Setting pressure to reach a chosen minimum direct gap in P (R-3m)

The minimum direct gap of P (R-3m) is to be brought to 2.16 eV, within 0.09 eV, by adjusting the pressure. All runs use LDA in FLEUR. All calculations start from geometries previously relaxed with HSE06+D3. Calculations are available only at the following settings: 0, 2, 4 and 6 GPa.

The run at 0 GPa returns 2.95 eV. An extreme setting was used for the first run, and the resulting value exceeded the target. The remaining settings all lie on one side of it. Of these, 4 GPa came next and gave 1.66 eV. On a linear estimate from the last two runs, about 2.4 GPa is required. The run at 2 GPa, closest to this, gives 2.20 eV. The value is sufficiently close to the target of 2.16 eV, and the search is complete after three runs.